### A survey of crystals that contain zirconium in pursuit of a target formation energy

The task is to find, among 11 crystals that contain zirconium, one whose formation energy equals −2.7162 eV/atom to within 0.0900 eV/atom. Candidates are calculated one after another with PBE, using VASP 6.6.1. The mean atomic mass is already known for each candidate and is listed in the following table.

```
candidate            mean atomic mass (u)
ZrTiSe4 (P-4m2)                        76
BaZr2PbO6 (Cmmm)                       62
ZrHfWN3 (Imm2)                         83
Sr2ZrSnO6 (Amm2)                       48
ZrTiCrN3 (Imm2)                        39
BaSrZr2O6 (Fm-3m)                      50
ZrHfGe2S8 (Immm)                       56
Zr2HfSiO8 (Cmm2)                       43
Zr3HfNb2C3N3 (P31m)                    60
ZrHfRe2Si2 (Amm2)                     116
ZrHfSi2O8 (C222)                       38
```

The choice of candidates is guided by a trend seen in earlier results for crystals that contain zirconium, in which a higher mean atomic mass is mostly accompanied by a higher formation energy. Calculated first, ZrHfSi2O8 has a formation energy of −2.8908 eV/atom. The last result lies below the target, which points to a crystal with a higher mean atomic mass. Zr2HfSiO8, at 43 u, produces −3.1460 eV/atom. With Zr2HfSiO8, the value moved in the wrong direction, a reminder that the mean atomic mass is only a rough guide. The search proceeds. With the value below the target, ZrHfGe2S8 is chosen for its higher mean atomic mass of 56 u. Its result is −0.7035 eV/atom. The target should lie near a mean atomic mass of 45 u, by a straight line through the last two results. Sr2ZrSnO6 has 48 u, the nearest value left. The calculation gives −2.7360 eV/atom. This is the crystal the search was meant to find, and it took four runs to reach it.